The question is at which biaxial strain in the (0001) plane the density of Ti3AlC2 (P6_3/mmc) reaches 4.27 g/cm³, within 0.01 g/cm³. I answered it with calculations using PBEsol in VASP 6.6.1. The available runs are at -1, -0.5, 0, +0.5 and +1 %, and computing at any other setting was not possible.

First try: 0 %, which gives 4.33 g/cm³. Here the physics helps: stretching a crystal usually lowers its density. With the current value too high, the search moves to +1 %, giving 4.27 g/cm³. That matches 4.27 g/cm³ within tolerance, so the search is done.